### Step by step: reaching a chosen mean nearest-neighbour distance in IrO2 (rutile) by changing the pressure

Using PBEsol in GPAW 26.7.0, we calculate the mean nearest-neighbour distance of IrO2 (rutile) at several settings of the pressure, looking for the one that gives 1.9446 Å within 0.0010 Å. Runs are available at 0, 2, 4 and 8 GPa and at no other settings.

Our starting point is 0 GPa, which gives 1.9503 Å. Our current value is too high. Because pressure usually brings the atoms closer together, the next run uses 2 GPa, and the result is 1.9452 Å. That is within the tolerance, and no further runs are needed.